We search for the shear strain between [110] and [001] that brings the band gap of BaSrHf2O6 (P4/mmm) to 4.19 eV, allowing 0.01 eV, using r2SCAN in VASP 6.6.1. We can run the calculation at 0, +1.2, +2.4 and +3.6 %, but not at any other setting.

A first run at 0 % yields 4.25 eV.

Run one was made at the edge of the available settings. Its value was too high, which leaves settings on one side only. Setting +1.2 % comes next and gives 4.19 eV.

With this, the target is met and the search is complete.